Among 10 crystals of space group P6_3/mmc that contain boron, we seek a formation energy of 0.359 eV/atom, within 0.030 eV/atom. Each trial is one r2SCAN calculation in GPAW 26.7.0.

From earlier calculations, the candidates have the following values of volume per atom.

| candidate | volume per atom (Å³) |
|---|---|
| ReB2 | 9.049 |
| NaB | 15.040 |
| InBC | 12.303 |
| MgB | 13.223 |
| PtB | 11.279 |
| LiB | 10.955 |
| InSiB | 17.389 |
| RuB2 | 8.871 |
| InGeB | 18.945 |
| AgB | 12.944 |

Use the trend found earlier for crystals of space group P6_3/mmc that contain boron: a larger volume per atom mostly means a higher formation energy.

Calculating RuB2 first yields a formation energy of -0.285 eV/atom.

Since the value is too low, NaB follows, its volume per atom being larger at 15.040 Å³. It yields 0.052 eV/atom.

This is too low, so a crystal with a larger volume per atom comes next: InSiB, with a volume per atom of 17.389 Å³. It gives 0.346 eV/atom.

This crystal meets the tolerance and ends the search.